### Which of the crystals of two elements meets a target Young's modulus

To find a Young's modulus of 288 GPa, within 10 GPa, among 13 crystals of two elements, we evaluate the candidates one at a time with PBEsol in VASP.

For each candidate, earlier calculations already provide the volume per atom. The following table summarises these values.

```
candidate             volume per atom (Å³)
NaH (rock salt)                      13.75
Ti3Pd5 (P4/mmm)                      15.02
PdMo3 (Cu3Au type)                   15.01
YCd3 (Fm-3m)                         21.94
Na2Tl (P6/mmm)                       27.59
W3Mo (P4/mmm)                        15.63
BeTe (NiAs type)                     18.75
BaCl2 (Pnma)                         28.21
Ga2Cu (CdI2 type)                    14.74
CdO (wurtzite)                       16.29
In2Sn (antifluorite)                 29.91
PtRu3 (Cu3Au type)                   13.70
CuPd3 (I4/mmm)                       13.83
```

Earlier results for crystals of two elements show that those with a larger volume per atom mostly have a lower Young's modulus, and this guides the choice of the next candidate.

The search starts with BeTe, whose Young's modulus comes out at 61 GPa. That is too low, so the next candidate has a smaller volume per atom: PtRu3, at 13.70 Å³. It gives 522 GPa. The last two results, joined by a straight line, reach the target at a volume per atom of about 16.26 Å³. Next comes CdO, the closest left at 16.29 Å³, which gives 46 GPa. From the last two results, a linear estimate places the target at a volume per atom of about 14.97 Å³. We choose PdMo3, whose volume per atom of 15.01 Å³ is nearest, and obtain 288 GPa. This crystal is the one the search looks for, so the search ends.